Target formation energy in crystals of four elements

The question is which of 13 crystals of four elements has a formation energy of -0.46 eV/atom, within 0.08 eV/atom. The formation energy is calculated with PBE in the unnamed code, one candidate after the other.

Below is the volume per atom for each candidate. These values come from earlier calculations.

```
candidate           volume per atom (Å³)
Y4AlGaN6 (Cm)                     15.571
Na2TiMoO6 (P4/mmm)                11.740
NaScBi2As2 (Pmm2)                 26.327
Y2ScGaN4 (R-3m)                   12.656
V2CrWN2 (P4mm)                    10.494
NiPtIr2Si4 (Pm)                   14.291
Al5InP3N3 (P31m)                  16.011
MgCu2SiSe4 (P-3m1)                23.284
Ga4SbAs2P (Pmm2)                  24.427
ZnHgTeS (P-4m2)                   27.942
Sr4Zr3SnO12 (P4/m)                14.052
YGaIn2Sb4 (Pmm2)                  27.895
YGaInN3 (Cc)                      15.063
```

Among crystals of four elements, a larger volume per atom mostly goes with a higher formation energy. Earlier results show this, and the search uses it. The first candidate is Ga4SbAs2P. Its formation energy comes out as -0.29 eV/atom. Above the target, so we move to a smaller volume per atom. Al5InP3N3 has 16.011 Å³ and gives -0.48 eV/atom. This crystal is the match. The search took two runs.